We look for a crystal with a maximum gap near the Fermi level of 3.616 eV, allowing 0.100 eV, among 13 sulfur-doped crystals that contain chlorine. One candidate at a time is calculated with PBEsol in VASP. Previous calculations provide the change in volume per atom of each candidate. They are listed in the table below.

```
candidate     crystal structure                                                            defect  change in volume (%)
Mg4AsCl5                  P-62m                                         S-doped, cell of 30 atoms                  0.72
Ba2PCl                     R-3m                                         S-doped, cell of 28 atoms                 −0.69
Ca6As2Br3Cl3              P-4m2                                         S-doped, cell of 28 atoms                 −0.30
KCl                   CsCl type                                         S-doped, cell of 32 atoms                  0.43
Na6BrClO2                 Fm-3m                                         S-doped, cell of 40 atoms                 −0.21
Cs2AgSbCl6                Fm-3m                                         S-doped, cell of 30 atoms                 −1.80
ZrBN2Cl                   I-4m2                                         S-doped, cell of 25 atoms                  5.56
CrH12IN4Cl2                C2/m                                         S-doped, cell of 40 atoms                 −1.25
Rb2AgMoCl6                Fm-3m                                         S-doped, cell of 30 atoms                 −0.56
CsRbCl2                  P4/mmm                                         S-doped, cell of 32 atoms                  0.29
K2BrCl                     R-3m                                         S-doped, cell of 28 atoms                  0.55
KZn2BCl2O3                  R32                                         S-doped, cell of 36 atoms                  0.25
Cu4ICl3                     R3m  S-doped, −1% biaxial strain in the (111) plane, cell of 32 atoms                 −1.66
```

To choose among the candidates, we use what earlier results for sulfur-doped crystals that contain chlorine show: a larger change in volume per atom mostly comes with a larger maximum gap near the Fermi level. The first calculation, for S-doped KCl, gives a maximum gap near the Fermi level of 3.991 eV. Since the result lies above the target, we turn to a crystal with a smaller change in volume per atom. This is S-doped Na6BrClO2, at −0.21 %, and it gives 2.118 eV. Joining the last two results by a straight line, the target falls at a change in volume per atom of roughly 0.30 %. Among those left, S-doped CsRbCl2 with 0.29 % is nearest, and its result is 3.583 eV. This crystal meets the target of 3.616 eV, and the search stops after three runs.